This section determines the strain along [001] under uniaxial stress at which TaNbCN (P4/mmm) has a Fermi velocity of 8.05 ×10⁵ m/s, to within 0.01 ×10⁵ m/s, using PBE calculations in Quantum ESPRESSO. Only a fixed set of settings could be run, namely 0, +1.5, +3 and +4.5 %.

I began at 0 %, which gave 8.18 ×10⁵ m/s. At the extreme setting used first, the result came out too high. This left settings on one side only, and the following run, at +1.5 %, gave 8.12 ×10⁵ m/s.

A linear estimate from the last two results puts the target near +3.2 %. I used the closest available setting, +3 %, which gave 8.10 ×10⁵ m/s. Going further in the same direction, to +4.5 %, gave 8.05 ×10⁵ m/s. This is within the tolerance, so the search ended there after four runs.